This search identifies, among 13 crystals of space group P31m, a crystal whose effective hole mass equals 0.433 mₑ within 0.020 mₑ, calculating one candidate at a time (PBEsol, VASP 6.6.1). The band gap of each candidate is known from earlier calculations, as listed below.

```
candidate     band gap (eV)
Al3GaB2N6             3.851
Mg3Zn2CdSe6           1.487
Mg3Zn5CdSe9           1.319
Al2In3BSb3P3          0.335
Si5PbC6               2.030
Y5AlN6                1.589
B6PN5                 3.394
Mg3Zn2CdTe6           1.287
Al3GaB2As6            0.531
Cd3SeS2               0.830
Al3GaB2P6             0.822
Al9GaIn2N12           2.030
AlGa3In2N6            1.231
```

Earlier results for crystals of space group P31m show that a larger band gap mostly goes with a larger effective hole mass, which guides the choice.

1. For Al2In3BSb3P3, the first candidate, the effective hole mass is 0.157 mₑ.
2. The value is too low. Si5PbC6, with a larger band gap (2.030 eV), gives 0.647 mₑ.
3. A linear estimate places the target near a band gap of 1.290 eV. The closest remaining candidate, Mg3Zn2CdTe6 at 1.287 eV, yields 0.280 mₑ.
4. From a straight line through the last two points, the target lies at a band gap near 1.597 eV. We calculate Y5AlN6 (1.589 eV) and obtain 0.506 mₑ.
5. Linear estimation suggests a band gap of about 1.491 eV. Among those left, Mg3Zn2CdSe6 (1.487 eV) is closest, with a result of 0.328 mₑ.

No untried candidate has a band gap between 1.487 eV and 1.589 eV, the interval implied by the results so far and by the rule guiding the search. The search therefore ends without a match. The closest result is 0.506 mₑ, for Y5AlN6.